Which of 12 crystals that contain oxygen has a transverse speed of sound of 1.9 km/s, within 0.1 km/s? To find out, we run PBEsol calculations in VASP, one candidate per run.

The table below lists the volume per atom of each candidate, known from earlier calculations.

```json
[
  {"candidate": "Sr3VO4 (Pm-3m)", "volume per atom (Å³)": 15.150},
  {"candidate": "BaHf2SnO6 (Pmm2)", "volume per atom (Å³)": 14.137},
  {"candidate": "SrHfAl2O6 (P4/mmm)", "volume per atom (Å³)": 9.917},
  {"candidate": "BaPdO2 (P4/mmm)", "volume per atom (Å³)": 15.696},
  {"candidate": "HfSO (P2_13)", "volume per atom (Å³)": 14.866},
  {"candidate": "Zn3CdO4 (R3m)", "volume per atom (Å³)": 12.830},
  {"candidate": "NaLaSi2O6 (P4/mmm)", "volume per atom (Å³)": 9.521},
  {"candidate": "Y2Hf2O7 (C2/m)", "volume per atom (Å³)": 15.899},
  {"candidate": "Bi2TeO2 (I4/mmm)", "volume per atom (Å³)": 19.886},
  {"candidate": "CsLiNb2O6 (P4/mmm)", "volume per atom (Å³)": 12.921},
  {"candidate": "Cs2CdSeSO6 (R3m)", "volume per atom (Å³)": 17.932},
  {"candidate": "YOF (R-3m)", "volume per atom (Å³)": 12.887}
]
```

So for crystals that contain oxygen, earlier results say the volume per atom and the transverse speed of sound mostly move in opposite directions. A larger volume per atom tends to mean a lower transverse speed of sound, and we pick on that basis.

1. We start with Y2Hf2O7, whose transverse speed of sound comes out as 2.2 km/s.
2. That is too high, so a crystal with a larger volume per atom comes next: Cs2CdSeSO6, with a volume per atom of 17.932 Å³. It gives 1.9 km/s.

Here we have it: this crystal is the one we wanted.